The aim is a minimum direct gap of 4.588 eV for HfO2 (P4_2/nmc), within 0.010 eV, and the setting to vary is the biaxial strain in the (001) plane. Each run is a WC calculation in Elk. For the structures I relied on a prior relaxation with PBE, a separate method from the one behind these numbers. Keep in mind that the only settings I am able to compute are -0.75, 0, +0.75 and +1.5 %.

Starting at +1.5 %, I find 4.423 eV. My first run used a setting at one end of the range, and the value came out too low. That leaves settings on one side only, so I try +0.75 % next, which gives 4.585 eV. This is close enough to the target of 4.588 eV, and the search ends after two runs.